### Finding the biaxial strain in the (11-20) plane that gives Fe3N (P6_322) a target volume per atom

Target: a volume per atom of 10.343 Å³ ± 0.020 Å³ for Fe3N (P6_322). The setting varied is biaxial strain in the (11-20) plane, and each run is a MACE-MPA-0 calculation in MACE. The available settings are limited to -2, -1, 0, +1 and +2 %.

The first run, at 0 %, gives 10.233 Å³. It is known that stretching a crystal usually gives it more volume. As the value at this point was too low, +2 % was chosen next and returned 10.469 Å³.

Drawing a straight line through the last two results puts the target near +0.9 %. At +1 %, the nearest setting available, the value is 10.353 Å³. As this is close enough to the target of 10.343 Å³, no further runs were needed.

Below is a complete list of the runs described in this section, in chronological order.

<table>
<tr><th>strain (%)</th><th>volume per atom (Å³)</th></tr>
<tr><td>0</td><td>10.233</td></tr>
<tr><td>2</td><td>10.469</td></tr>
<tr><td>1</td><td>10.353</td></tr>
</table>